This record addresses the following question: which of 14 crystals of space group R3m has a minimum optical phonon frequency of 90.79 cm⁻¹, within 4.00 cm⁻¹? The minimum optical phonon frequency is calculated for one candidate at a time with PBE+D3 in CP2K. The volume per atom of each candidate is known from earlier calculations and is listed below.

| candidate | volume per atom (Å³) |
|---|---|
| In2SbAs | 32.536 |
| BiSb3S6 | 24.883 |
| Ga2AsP | 21.999 |
| Al2SeS | 23.404 |
| Sb2Te2S | 29.682 |
| CdSiN2 | 12.358 |
| In2SeS | 28.331 |
| Ga2SbAs | 26.554 |
| GeSiC2 | 11.774 |
| Al2SbAs | 26.329 |
| Cd2SeS | 27.231 |
| GaInS2 | 24.194 |
| ZnSnN2 | 14.101 |
| Cd5Hg2TeS6 | 26.971 |

The search draws on a tendency seen in earlier results for crystals of space group R3m, where those with a larger volume per atom mostly have a lower minimum optical phonon frequency.

For Sb2Te2S, the first crystal calculated, the minimum optical phonon frequency is 50.47 cm⁻¹.

This result is too low. A crystal with a smaller volume per atom is therefore next. This is Al2SeS, with a volume per atom of 23.404 Å³. It gives 76.55 cm⁻¹.

On a straight line through the last two points, the target corresponds to a volume per atom of approximately 19.976 Å³. The nearest remaining crystal, Ga2AsP (21.999 Å³), gives 76.27 cm⁻¹.

For Ga2AsP, the value departed from the target against expectation, which indicates that the volume per atom is not the only relevant factor. Since the result is below target, ZnSnN2 is chosen for its smaller volume per atom of 14.101 Å³. It gives 90.13 cm⁻¹.

This crystal is the one that was sought, and the search ends here.